Task: find the biaxial strain in the (0001) plane at which ZnCd3S4 (P3m1) has an in-plane stress of -2.5 GPa (tolerance 0.4 GPa). Calculations are run with Stillinger-Weber in LAMMPS. No settings other than -2.4, -1.2, +1.2 and +2.4 % can be run.

At +2.4 %, 3.3 GPa is obtained. Result so far: too high. It is known that more stretching needs more tensile stress. Accordingly, -1.2 % was run next and gave -1.8 GPa.

Further in the same direction, at -2.4 %, a value of -3.8 GPa is found. The results for the neighbouring settings -2.4 % and -1.2 % enclose the target of -2.5 GPa, but neither lies within the tolerance, so no suitable setting was found. The nearer of the two is -1.2 %, which gave -1.8 GPa. Interpolating linearly, the target is reached at about -1.6 %.